This section looks at the volume per atom of Li2ZrF6 (P-31m). We look for the biaxial strain in the (0001) plane where it equals 10.75 Å³, within 0.01 Å³. All runs use SCAN in GPAW 26.7.0. The runs are limited to -1, -0.5, 0, +0.5 and +1 %.

We begin with a run at +1 %. It gives 11.04 Å³.

The result was too high, so the setting had to change. From physics, stretching a crystal usually gives it more volume. This points to +0.5 %, which gave 10.95 Å³.

A linear estimate from the last two runs gives about -0.61 %. The closest setting we have is -0.5 %. The run there gives 10.81 Å³.

A straight line through the last two runs reaches the target at about -0.93 %. The nearest setting we can use is -1 %. It gives 10.75 Å³.

So the target of 10.75 Å³ is met within the tolerance. It took four runs.